### Search of crystals that contain germanium for a crystal of given minimum direct gap

The aim is to find, among 11 crystals that contain germanium, a crystal with a minimum direct gap of 3.83 eV, to within 0.10 eV. Each candidate is calculated in turn with WC in FLEUR. The crystal structures were relaxed beforehand with HSE06.

Known values of the mean atomic mass for the candidates:

| candidate | structure | mean atomic mass (u) |
|---|---|---|
| La2MgGeO6 | R-3 | 47.07 |
| Ru4Si3Ge | R3 | 70.15 |
| MgGeP2 | I-42d | 39.72 |
| GeO2 | Pbcn | 34.88 |
| SiGe | P3m1 | 50.36 |
| Ca2GeO4 | I4/mmm | 30.97 |
| CdGeP2 | I-42d | 61.75 |
| GeS2 | I-42d | 45.58 |
| Ge4Te3Se | Pm | 94.04 |
| Al2GeSe | I-42d | 51.39 |
| GeTe | R3m | 100.11 |

Earlier results for crystals that contain germanium show that those with a higher mean atomic mass mostly have a smaller minimum direct gap. I use this to guide the choice.

The search begins with Al2GeSe, with a minimum direct gap of 1.30 eV. Too low. I pick Ca2GeO4, with a lower mean atomic mass of 30.97 u, and get 3.80 eV. It matches the target of 3.83 eV, and I stop after two runs.